The task is to find, among 13 crystals of space group C222, one whose formation energy is −0.353 eV/atom to within 0.050 eV/atom. Each candidate is calculated in turn with PBE in VASP 6.6.1.

For each candidate, the volume per atom is known from previous calculations. We list these values first.

```
candidate	volume per atom (Å³)
AuBi8Sb	32.37
Si2Ge3Pb	25.12
TiTa2Si4Ge2	15.08
Ge2CO6	13.41
Cs2Zn3CrP4	24.47
MgFeNi2B2	10.15
In3SbP2	29.54
Hf2WMoSi8	14.94
Zr2WMoSi8	15.12
ZrHfNb2O8	13.86
Al6Sb4AsP	27.34
In8AuSb	27.56
Ti2NbMoSi8	14.15
```

For crystals of space group C222, earlier results give a useful rule: the volume per atom and the formation energy mostly rise together, so a larger volume per atom points to a higher formation energy. We let this guide the search.

For Ge2CO6, our first candidate, the calculation gives −1.245 eV/atom.

We fell short, so next comes Si2Ge3Pb, whose volume per atom of 25.12 Å³ is larger. Its result is 0.172 eV/atom.

To bring the result down, we pick a crystal with a smaller volume per atom, namely Cs2Zn3CrP4 at 24.47 Å³. The calculation gives −0.383 eV/atom.

This result agrees with −0.353 eV/atom within the tolerance, and the search ends with this crystal after three runs.